# Locating a target maximum atomic spin moment for Hf2TiCrN4 (Pmm2) by scanning the biaxial strain in the (100) plane

Using VASP at the HSE06 level, we search for the biaxial strain in the (100) plane that brings the maximum atomic spin moment of Hf2TiCrN4 (Pmm2) to 2.870 μB within 0.010 μB. All structures had previously been relaxed at the PBEsol level. We considered exclusively the values -1.6, -0.8, 0, +0.8 and +1.6 %.

We start at 0 % and obtain 2.997 μB. The value exceeds the target. Since a single run gives no direction, we try -0.8 % next, obtaining 2.903 μB. Moving further in the same direction, we run at -1.6 % and obtain 2.831 μB. No setting meets the tolerance. The target of 2.870 μB lies between the results for the neighbouring settings -1.6 % and -0.8 %, yet neither is close enough. The closest is -0.8 %, with 2.903 μB. A straight line between the two results reaches the target at about -1.17 %.